# Finding the biaxial strain in the (001) plane at which Ca2MgP2H4O10 (P-1) reaches a given minimum direct gap

At what biaxial strain in the (001) plane does the minimum direct gap of Ca2MgP2H4O10 (P-1) reach 5.647 eV, to within 0.010 eV? We answer this with calculations using PBEsol in Quantum ESPRESSO. Only the settings -2, -1, 0, +1 and +2 % are open to calculation, so the search proceeds over this list alone.

At 0 %, the starting point, the result is 5.690 eV. This is too high, and a single run does not tell us which way to go, so we make a second run at +2 %. It gives 5.540 eV. The straight line through the two latest runs meets the target at about +0.6 %. Taking the nearest available setting, +1 %, we find 5.616 eV. The target of 5.647 eV falls between the results for 0 % and +1 %, two neighbouring settings, and neither of these results lies within the tolerance. The nearer is +1 %, at 5.616 eV. If the result changed linearly between the two settings, the target would be reached at about +0.6 %.